# Finding a crystal with a chosen ionisation energy among films with (001) faces that contain oxygen

Out of 15 films with (001) faces that contain oxygen, I looked for one with an ionisation energy of 7.8 eV, within 0.1 eV. Each candidate was calculated in turn using LDA in VASP. Prior to the calculations reported here, each structure was relaxed with PBEsol. For each of the candidates, the band gap is known from previous calculations. These values are given below.

```
candidate         crystal structure                     film  band gap (eV)
HfO2(001)                         –   10 Å, O at the surface          3.550
NaVO3(001)                     C2/c                   11.1 Å          2.896
Ca3Mo3S4O8(001)                   –    8 Å, S at the surface          1.602
LiAlO2(001)                P4_12_12                   11.0 Å          3.829
SiGeO4(001)                 P-42_1m                   16.7 Å          0.879
Ti3SeO5(001)                      –  14 Å, Se at the surface          1.486
ZrSiO4(001)                  I4_1/a                    5.2 Å          4.130
ZrO2(001)                    P2_1/c                   10.4 Å          3.464
Al2O3(001)                     C2/m                   10.9 Å          2.743
Ca3Mo3Se4O8(001)                  –   8 Å, Se at the surface          0.925
CaMoO4(001)                       –    8 Å, O at the surface          3.296
Hf2SeO3(001)                      –  10 Å, Se at the surface          2.144
HfTiO4(001)                    P2_1                   10.1 Å          2.561
TaAlTeO3(001)                     –  10 Å, Te at the surface          0.185
TaInO4(001)                    P2/c                    7.8 Å          2.577
```

Earlier results for films with (001) faces that contain oxygen show that those with a larger band gap mostly have a higher ionisation energy, and this was used to guide the choice of candidates.

The first candidate is Ca3Mo3S4O8(001), and its ionisation energy comes out as 6.7 eV. As this is too low, a crystal with a larger band gap was needed, and NaVO3(001), at 2.896 eV, gives 7.2 eV. Since the result is too low, I moved to HfO2(001), whose band gap is larger at 3.550 eV, and this gives 7.6 eV. Based on a straight line through the last two results, the band gap needed is about 3.877 eV. The closest remaining candidate is LiAlO2(001) (3.829 eV), giving 6.6 eV. For LiAlO2(001) the value went the wrong way, which shows that the band gap does not decide everything. The search carries on from here. Since the result is too low, I moved to ZrSiO4(001), whose band gap is larger at 4.130 eV, and this gives 7.7 eV. This is close enough to 7.8 eV to meet the tolerance, so this crystal is the one that was wanted.